# Screening crystals that contain bismuth by mean nearest-neighbour distance

Target: a mean nearest-neighbour distance of 2.743 Å, tolerance 0.030 Å, among 14 crystals that contain bismuth. The calculations use SevenNet-l3i5 in SevenNet and treat one candidate at a time. The table gives the known mean atomic mass of each candidate.

```
candidate   structure  mean atomic mass (u)
Li3Bi2PS6       P-3m1                 55.18
Mn2BiSb         P-6m2                110.15
Sr2AlBiO6      P4/mmm                 50.72
BiAs             C2/m                141.95
FeBiBr         Pmn2_1                114.91
FeBiCl         Pmn2_1                100.09
GaBiO3           C2/m                 65.34
BiHF2          P4/mmm                 62.00
Rh2Bi2O7        Fd-3m                 66.89
Sr2TiBiSe6     P4/mmm                 90.59
YScBi2O6         P3m1                 64.78
TaBiO4           Cmmm                 75.65
KNb2BiO6        I-42m                 52.99
AuBi           P4/mmm                202.97
```

In crystals that contain bismuth, a higher mean atomic mass usually comes with a larger mean nearest-neighbour distance, according to earlier results. The search relies on this. The search begins with Li3Bi2PS6, whose mean nearest-neighbour distance is 2.662 Å. Since the value is too low, we choose GaBiO3, whose mean atomic mass is higher at 65.34 u. Its result is 2.051 Å. Contrary to the guide, the result for GaBiO3 drifts from the target. The mean atomic mass is only part of the picture. Since the value is too low, we choose BiAs, whose mean atomic mass is higher at 141.95 u. Its result is 2.731 Å. This crystal meets the target of 2.743 Å. The search ends after three runs.